Which of 17 crystals of space group P4/mmm that contain rhodium has a density of states near the Fermi level of 0.252 states/eV per atom, to within 0.020 states/eV per atom? I answer it with r2SCAN in VASP 6.6.1, one candidate after another.

From earlier calculations, the candidates have the following values of volume per atom.

| candidate | volume per atom (Å³) |
|---|---|
| TaCo2Rh | 12.7 |
| Co2RhW | 12.4 |
| Ti2Al2RhRu3 | 14.0 |
| Al2NiRh | 12.5 |
| Al2CuRh | 13.1 |
| Al3Rh | 14.9 |
| NbRh | 15.6 |
| TaNbRh6 | 14.5 |
| TaRh6W | 14.3 |
| Al2RhIr | 13.3 |
| Al4CuRh | 16.4 |
| Al2Rh | 16.7 |
| Ta6PtRh | 17.2 |
| Nb6PtRh | 17.2 |
| PtRhW6 | 15.5 |
| Al2CoRh | 12.3 |
| Al3Ni2Rh | 12.3 |

Earlier results for crystals of space group P4/mmm that contain rhodium show that those with a larger volume per atom mostly have a higher density of states near the Fermi level, and I use that to guide the choice. The first candidate is Al3Rh, with a density of states near the Fermi level of 0.373 states/eV per atom. The value is too high. Next is Ti2Al2RhRu3, with a smaller volume per atom of 14.0 Å³, and it gives 0.302 states/eV per atom. From the last two results, a straight line gives about 13.4 Å³ for the volume per atom. I take Al2RhIr (13.3 Å³), the nearest candidate left, and get 0.242 states/eV per atom. It falls within the tolerance, so this crystal is the one, found after three runs.